Among 12 crystals of space group Amm2, the one with an effective electron mass of 0.400 mₑ, within 0.020 mₑ, is sought. The effective electron mass is calculated for one candidate at a time with PBEsol in VASP.

The candidates are listed below together with their minimum direct gap, taken from earlier calculations.

<table>
<tr><th>candidate</th><th>minimum direct gap (eV)</th></tr>
<tr><td>CaTi2PbO6</td><td>2.630</td></tr>
<tr><td>ZrPN3</td><td>0.571</td></tr>
<tr><td>Hf2SnPbO6</td><td>1.675</td></tr>
<tr><td>CsPbBr3</td><td>1.639</td></tr>
<tr><td>TaBiSb2O10</td><td>1.057</td></tr>
<tr><td>RbKTa2O6</td><td>2.085</td></tr>
<tr><td>CaHf2SnO6</td><td>2.952</td></tr>
<tr><td>CaTiO3</td><td>2.788</td></tr>
<tr><td>YNbPb2O6</td><td>3.026</td></tr>
<tr><td>Mg7ZnTe2Se6</td><td>1.659</td></tr>
<tr><td>PbTiO3</td><td>2.266</td></tr>
<tr><td>AlGaIn2AsP3</td><td>0.709</td></tr>
</table>

Among crystals of space group Amm2, earlier results indicate that the effective electron mass is mostly larger where the minimum direct gap is larger. This trend was used in selecting candidates.

1. Starting with CaTiO3, a value of 0.689 mₑ is obtained.
2. This result is too high, so a crystal with a smaller minimum direct gap is taken next: Hf2SnPbO6, with a minimum direct gap of 1.675 eV. It gives 0.412 mₑ.

As this value lies within the tolerance of the target, the search among the crystals was concluded with this candidate.